A search over the thickness of a hydrogen-capped film with (110) faces for the minimum direct gap of SiGe (zinc blende)

The minimum direct gap of SiGe (zinc blende) depends on the thickness of a hydrogen-capped film with (110) faces, and the task is to find the setting at which it equals 1.441 eV within 0.030 eV. All calculations use PBEsol in VASP. Structural relaxation had been carried out with PBE before the properties were calculated. Only the settings 6, 7.9, 9.9 and 11.9 Å are available for the runs.

The search begins at 7.9 Å, where the result is 1.168 eV. This is too low, and a single run does not show which way the setting should move, so a second run is made at 6 Å. It gives 1.452 eV. This result lies close enough to the target, so no further runs are needed.